## Determination of the thickness of a film with (100) faces that gives SiO2 (rutile) a specified ionisation energy

Calculations with r2SCAN+rVV10 in VASP 6.6.1 are used to find the thickness of a film with (100) faces that brings the ionisation energy of SiO2 (rutile) to 9.165 eV within 0.005 eV. Structural relaxation was carried out in advance with PBEsol, not with the method used for the values reported here. Calculations are available only at the following settings: 4.2, 6.3, 8.4 and 10.5 Å.

The first run, at 8.4 Å, gives 9.155 eV. The result lies below the target. To establish the direction, a second run is carried out at 4.2 Å, which yields 9.312 eV. With the target enclosed by the values at 4.2 Å and 8.4 Å, the search continues at 6.3 Å, which yields 9.168 eV. The result agrees with the target of 9.165 eV within the tolerance, so no further runs are needed.

For reference, the complete set of runs is tabulated below in the sequence in which they were carried out.

```
thickness (Å)  ionisation energy (eV)
8.4                             9.155
4.2                             9.312
6.3                             9.168
```